## Setting the band gap of CaF2 (fluorite) by biaxial strain in the (111) plane

Which biaxial strain in the (111) plane gives CaF2 (fluorite) a band gap of 7.352 eV? A deviation of up to 0.006 eV is accepted. The band gap is calculated with LDA in the unnamed code. The choice of setting is limited to -1, -0.5, 0, +0.5 and +1 %.

A first calculation at 0 % gives 7.382 eV. The value is too high, and one point gives no direction. A second run at +0.5 % gives 7.349 eV. That is within the tolerance, so no further run is needed. Total: two runs. An interpolation between runs puts exactly 7.352 eV at about +0.455 %.